The task: among 10 crystals that contain sulfur, find one whose mean nearest-neighbour distance is 2.35 Å, within 0.03 Å. We run PBE in ABINIT 10.8.3 for one crystal at a time.

We do not need to calculate the mean atomic mass. It is known for all candidates:

```json
[
  {"candidate": "BeS (zinc blende)", "mean atomic mass (u)": 20.54},
  {"candidate": "Cd3Te2S (I-4m2)", "mean atomic mass (u)": 104.08},
  {"candidate": "LuTlSeS (R3m)", "mean atomic mass (u)": 122.60},
  {"candidate": "Hg2SeS (P-4m2)", "mean atomic mass (u)": 128.05},
  {"candidate": "BaS (rock salt)", "mean atomic mass (u)": 84.70},
  {"candidate": "ZrSO (P2_13)", "mean atomic mass (u)": 46.43},
  {"candidate": "GaCuS2 (I-42d)", "mean atomic mass (u)": 49.35},
  {"candidate": "KTaSO2 (P4/mmm)", "mean atomic mass (u)": 56.82},
  {"candidate": "NaH6SO6F (R3)", "mean atomic mass (u)": 11.74},
  {"candidate": "TiS (zinc blende)", "mean atomic mass (u)": 39.96}
]
```

Among crystals that contain sulfur, a higher mean atomic mass mostly goes with a larger mean nearest-neighbour distance, according to earlier results. That helps us pick the next candidate.

Our first calculation is for LuTlSeS. It gives 2.89 Å. The result is too high. We move to a lower mean atomic mass and take BaS (84.70 u). It gives 3.23 Å. BaS moved us away from the target. The mean atomic mass alone does not decide the result. The search continues. We are above the target. So we look for a lower mean atomic mass. BeS, at 20.54 u, gives 2.11 Å. Using a straight line through the last two results, we aim for a mean atomic mass near 34.29 u. The best match left is TiS, at 39.96 u. It gives 2.37 Å. This is the crystal we were looking for.